Target: volume per atom of Zn3GaInO6 (R3m) equal to 11.79 Å³ ± 0.01 Å³, varying the strain along [1-100] under uniaxial stress. Method: PBEsol, run in the unnamed plane-wave code. The set of permitted settings is restricted to 0, +1.2, +2.4 and +3.6 %.

Run 1: at +3.6 %, result 11.87 Å³.

The setting +2.4 % is chosen next, since the value so far is too high and stretching a crystal usually gives it more volume. The calculation at +2.4 % gives 11.83 Å³.

Assuming a straight line through the last two results, the target lies near +1.2 %. The run is made at the closest available setting, +1.2 %, and gives 11.79 Å³.

The deviation from 11.79 Å³ is within the tolerance. The search is complete after three runs.